**Selection of a crystal with a given mean nearest-neighbour distance from a set of crystals of two elements**

The task is to identify which of 12 crystals of two elements has a mean nearest-neighbour distance of 2.232 Å within 0.040 Å. Candidates are calculated one after another with optB88-vdW, using CP2K 2026.2. Known values of the mean atomic mass are collected for every candidate in the table below.

```
candidate    structure  mean atomic mass (u)
NaS           P6_3/mmc                  27.5
GeSe2        CdI2 type                  76.9
NiO             P4/nmm                  37.3
NbC          rock salt                  52.5
AuF          rock salt                 108.0
MoSe2              R3m                  84.6
MgAg2             C2/m                  80.0
LaAl2      cubic Laves                  64.3
LaAs         rock salt                 106.9
CdAg         CsCl type                 110.1
AsCl5           P2_1/c                  42.0
MgF2            rutile                  20.8
```

Earlier results for crystals of two elements show that those with a higher mean atomic mass mostly have a larger mean nearest-neighbour distance. This was used to guide the choice of candidates.

1. The search is started with MoSe2, which gives 2.565 Å.
2. With the result above the target, NbC is selected next for its lower mean atomic mass of 52.5 u. This yields 2.254 Å.

This crystal is thus the one sought, and no further candidates were calculated. In total, two runs were made.